The band gap of crystals that contain selenium and the selection of a candidate

The search covered 13 crystals that contain selenium, and the aim was a band gap of 1.24 eV, within 0.07 eV. The band gap was obtained for each candidate in turn with HSE06@PBE in GPAW. Relaxation of the crystal structures had been carried out earlier, with PBE.

Already known for all candidates was the mean atomic mass, as shown in the following table.

```
candidate           mean atomic mass (u)
Ga2Tl2Te3Se (Pma2)                 126.2
Li2CdSiSe4 (I-4)                    58.8
ZrHfGe2Se8 (P2)                     87.2
Zr3HfSe8 (Pmm2)                     90.3
ZnCd3SeS3 (Pmm2)                    72.2
Mg3Zn2CdSe6 (P3m1)                  65.8
LiSbSe2 (Cm)                        71.7
MgZnCd2Se4 (Pc)                     78.8
GeSe2 (I-42d)                       76.9
ZnBe3TeSe2S (Cm)                    51.3
MgSeO (R3)                          39.8
K8Te3Se (Pm-3m)                     64.5
CdSe (zinc blende)                  95.7
```

Among crystals that contain selenium, a higher mean atomic mass had mostly gone with a smaller band gap in earlier results. The choice of candidates followed this trend.

The search began with Ga2Tl2Te3Se, which gave 0.93 eV. The value lay below the target. The next candidate therefore had a lower mean atomic mass: CdSe, with 95.7 u, which gave 1.25 eV. The crystal examined last was accordingly the one being looked for.